This search covers 13 films that contain tin. The target surface energy is 1.339 J/m², with a tolerance of 0.060 J/m². One candidate at a time is calculated with MACE-MPA-0, using MACE 0.3.16.

The mean nearest-neighbour distance of every candidate is known from earlier calculations. It is shown below.

| candidate | crystal structure | film | mean nearest-neighbour distance (Å) |
|---|---|---|---|
| K2SnTe3(001) | Cmce | 4.4 Å | 3.0263 |
| HfSnO4(010) | P2_1/m | 5.2 Å | 2.0282 |
| Mg2SiSnN4(100) | I-4 | 4.7 Å | 1.9109 |
| BaSn(001) | Cmcm | 4.7 Å | 3.2229 |
| InPtSn(010) | Pmmn | 6.8 Å | 2.7624 |
| Sr2SnO4(110) | Cmce | 13.0 Å | 2.1644 |
| SnC(11-20) | P3m1 | 5.4 Å | 1.8972 |
| SnPbTeSe(11-20) | R3m | 4.5 Å | 2.8439 |
| Sn3Te2Se(010) | C2/m | 6.6 Å | 3.0411 |
| MgSn2O5(001) | Cmcm | 10.2 Å | 2.0032 |
| CaZrCu2Sn2(11-20) | R3m | 4.5 Å | 2.6877 |
| CoCuSn2(11-20) | P-3m1 | 7.9 Å | 2.5419 |
| ZnCo2Sn(110) | P4/mmm | 6.4 Å | 2.5459 |

Earlier results for films that contain tin help here. In them, mean nearest-neighbour distance and surface energy mostly move in opposite directions. The choice of candidate follows from this.

First, BaSn(001) is calculated. Its surface energy is 0.422 J/m².

Since the result is too low, the next candidate has a smaller mean nearest-neighbour distance. It is CoCuSn2(11-20), whose mean nearest-neighbour distance is 2.5419 Å. The calculation gives 1.004 J/m².

A linear estimate suggests a mean nearest-neighbour distance of about 2.1499 Å. No remaining candidate is closer to this than Sr2SnO4(110), at 2.1644 Å. The calculation gives 1.076 J/m².

The value is too low. We therefore choose a crystal with a smaller mean nearest-neighbour distance. That crystal is Mg2SiSnN4(100), with 1.9109 Å. It gives 1.604 J/m².

A straight line through the last two results puts the target at a mean nearest-neighbour distance of about 2.0381 Å. Among the remaining candidates, HfSnO4(010) comes nearest, at 2.0282 Å. It gives 1.512 J/m².

The guiding rule and the results so far point to a mean nearest-neighbour distance between 2.0282 Å and 2.1644 Å. Among the untried candidates, none falls in this interval. The search therefore ends here. Of all the results, HfSnO4(010)'s value of 1.512 J/m² came closest.